# Se (Pbam): setting the density by share of Se replaced by S

At which share of Se replaced by S does Se (Pbam) reach a density of 2.690 g/cm³, to within 0.200 g/cm³? This is settled by PBE+D3(BJ) calculations run in VASP. Available settings for the runs: 0, 12.5, 62.5, 75 and 100 %, and no others.

Run 1, at 0 %, comes out at 5.690 g/cm³.

With the starting run at the edge of the range and its value too high, all remaining candidates lie on one side. Result for 62.5 %: 3.837 g/cm³.

Not far enough yet. Continuing to 75 % yields 3.441 g/cm³.

The target should fall at about 99 %, going by a straight line through the last two runs. 100 % is the nearest available choice and gives 2.624 g/cm³.

This meets the tolerance. Search finished.

Every run mentioned above appears in the table below, in run order.

```
share replaced (%)  density (g/cm³)
0                             5.690
62.5                          3.837
75                            3.441
100                           2.624
```